Which of 8 crystals of space group Pmn2_1 reaches an electronic permittivity of 13.2, to within 0.1? Candidates are calculated in turn with PBEsol in VASP 6.6.1.

The table below lists the band gap of every candidate, taken from earlier calculations.

```json
[
  {"candidate": "Mg2TeS", "band gap (eV)": 1.7},
  {"candidate": "GaHO2", "band gap (eV)": 3.4},
  {"candidate": "LiCuCl2", "band gap (eV)": 1.6},
  {"candidate": "InHO2", "band gap (eV)": 2.0},
  {"candidate": "AlHO2", "band gap (eV)": 6.0},
  {"candidate": "CdSO4", "band gap (eV)": 3.3},
  {"candidate": "KLaC2O6", "band gap (eV)": 3.9},
  {"candidate": "RuSO", "band gap (eV)": 1.3}
]
```

Earlier results for crystals of space group Pmn2_1 show that those with a larger band gap mostly have a lower electronic permittivity, and this guides the choice of candidates.

The first candidate is Mg2TeS, with an electronic permittivity of 5.1. This is too low, so a crystal with a smaller band gap is next: RuSO, with 1.3 eV. It gives 13.2. This crystal is the one sought, which ends the search after two runs.